Among 13 crystals that contain tellurium, I searched for one with a maximum zone-centre phonon frequency without LO shift of 185.51 cm⁻¹, within 2.00 cm⁻¹. The calculations used bond-order in LAMMPS, one candidate per run. Here is the bulk modulus of each candidate, taken from earlier calculations.

| candidate | bulk modulus (GPa) |
|---|---|
| Zn2CdTe3 (C222_1) | 47.9 |
| ZnTe (wurtzite) | 58.8 |
| Cd2TeSe (P-4m2) | 43.6 |
| Zn4CdTe5 (R3m) | 50.2 |
| Cd5Te4Se (R3m) | 39.3 |
| ZnCdTe2 (P3m1) | 45.3 |
| ZnCd4Te5 (R3m) | 40.0 |
| CdTe (wurtzite) | 37.0 |
| ZnCdTe2 (R3m) | 45.3 |
| ZnCd3Te4 (P-43m) | 39.7 |
| ZnCd2Te3 (Cmc2_1) | 42.8 |
| CdTe (zinc blende) | 37.0 |
| ZnTe (zinc blende) | 58.3 |

Earlier results tell us something about crystals that contain tellurium. When the bulk modulus is higher, the maximum zone-centre phonon frequency without LO shift is mostly higher too. I relied on that. I started with ZnCd2Te3, which gives 231.73 cm⁻¹. The result is above the target. I moved to a crystal with a lower bulk modulus, CdTe (wurtzite) with 37.0 GPa. It comes out at 184.59 cm⁻¹. That settles it, after two runs in total.